Task: find the biaxial strain in the (001) plane that gave HfO2 (Pnma) a band gap of 4.957 eV, to within 0.006 eV. The calculations were done with G0W0@r2SCAN in VASP. We took the crystal structures as previously relaxed with r2SCAN. Calculations were limited to the settings -2.4, -1.2, 0, +1.2 and +2.4 %.

We began at 0 % and obtained 4.887 eV. The value was too low. Since one run could not tell us the direction, we tried +1.2 % next and obtained 4.917 eV. A straight line through the last two runs reached the target at about +2.8 %. The nearest available setting was +2.4 %, which gave 4.954 eV. This was within the tolerance of the target, and the search ended after three runs.

The following table summarises the runs in the order in which they were done.

```
strain (%)  band gap (eV)
0                   4.887
1.2                 4.917
2.4                 4.954
```